Looking for the biaxial strain in the (010) plane that puts the band gap of Al3GaO6 (Cm) at 4.007 eV to within 0.020 eV, using PBEsol calculations in the unnamed code. The available settings are limited to -4.5, -3, -1.5 and 0 %, and the answer must be sought among these.

We started at 0 % and got 3.826 eV.

First run was at the edge of the available settings, and the value fell short. That leaves only settings on one side to try. Running -3 % next: 4.179 eV.

Drawing a straight line through the last two points puts the target near -1.5 %. So next is -1.5 %: 4.016 eV.

That matches 4.007 eV within the tolerance. Search finished.